Worked exercise: screening films that contain tungsten for a given surface energy

The target was a surface energy of 0.7 J/m², with a tolerance of 0.1 J/m², and the candidates were 12 films that contain tungsten. Each run used LDA in SIESTA and covered a single candidate. Each candidate's mean nearest-neighbour distance had been calculated earlier. The values were as follows.

```
candidate     crystal structure    film  mean nearest-neighbour distance (Å)
WMo2(001)                  Fmmm   6.7 Å                               2.6479
WP(100)                    Pnma  14.2 Å                               2.4358
W2Mo(001)                  Fmmm  20.0 Å                               2.6786
Nb2WMo2(110)               C2/m   8.5 Å                               2.6064
IrWO4(010)                 Cmmm  10.0 Å                               1.9423
SrW2O6(010)                C2/m  13.2 Å                               1.9289
WN(10-10)              wurtzite  10.1 Å                               1.9773
HfWO4(100)               P4/nmm   3.5 Å                               1.9665
SrWO4(001)               I4_1/a  11.8 Å                               1.9064
WO2(100)                 rutile   4.9 Å                               1.9269
TaW2(001)                  Fmmm  20.2 Å                               2.7012
TiWO4(001)              P-42_1m  11.6 Å                               1.9101
```

Earlier data on films that contain tungsten showed a larger mean nearest-neighbour distance mostly paired with a higher surface energy. The next candidate was chosen with this in mind.

1. The search started with SrW2O6(010). Its surface energy was 1.4 J/m².
2. Being too high, the result led to the choice of TiWO4(001), a crystal with a smaller mean nearest-neighbour distance of 1.9101 Å, which yielded 2.0 J/m².
3. The result for TiWO4(001) moved away from the target, against the rule of thumb, so mean nearest-neighbour distance was not all that counted. The search went on. Since the last result was too high, a candidate with a smaller mean nearest-neighbour distance was taken. For SrWO4(001) (1.9064 Å), 0.7 J/m² was obtained.

The value was close enough to 0.7 J/m², and the search stopped with this crystal.